# Finding the biaxial strain in the (0001) plane at which NbW3S8 (P-6m2) reaches a chosen mean nearest-neighbour distance

The aim here is to find the biaxial strain in the (0001) plane at which the mean nearest-neighbour distance of NbW3S8 (P-6m2) reaches 2.408 Å, within 0.001 Å. This is done with calculations using PBE+D3(BJ) in VASP. Only a fixed set of settings is available for the runs, namely -3, -2, -1 and 0 %.

A first run is made at −3 %, and it gives 2.402 Å. Because stretching a crystal usually moves its atoms apart, and the value at this point is too low, it makes sense to move to −1 %. This run gave 2.414 Å.

Following a straight line through the last two points, the target should be reached at about −2.0 %. At −2 %, the closest setting available, the result is 2.408 Å. This result is close enough to the target of 2.408 Å, and the search stops after three runs.

The following table gathers every run from this section, listed in the order they were made.

```
strain (%)	mean nearest-neighbour distance (Å)
-3	2.402
-1	2.414
-2	2.408
```